This section seeks the biaxial strain in the (001) plane for which Ga5Sb2As3 (Cm) attains a density of 5.52 g/cm³, allowing a deviation of 0.01 g/cm³. The density is calculated with PBEsol using VASP 6.6.1. Runs were possible at -3.6, -2.4, -1.2 and 0 % only, and the discussion below is confined to these settings.

The first calculation, at −2.4 %, gives 5.61 g/cm³. At −1.2 %, the calculation gives 5.53 g/cm³. This setting was selected because the preceding value was too high and because stretching a crystal usually lowers its density. This is sufficiently close to the target value of 5.52 g/cm³, and the search ends here.